Using rev-vdW-DF2 in VASP, I searched for the number of layers at which GeSe (Pnma) has an ionisation energy of 4.789 eV, within 0.003 eV. As for the grid, it covers 1, 2, 3 and 4 layers and nothing in between, since no other settings could be run.

A first run at 2 layers yields 4.758 eV. That is too low, and one run doesn't show which way to go, so the second run is at 3 layers. It gives 4.782 eV. Still short of the target after a step the right way, so the run goes on to 4 layers. It gives 4.790 eV. So 4 layers does it, giving 4.790 eV, within range of 4.789 eV, after three runs.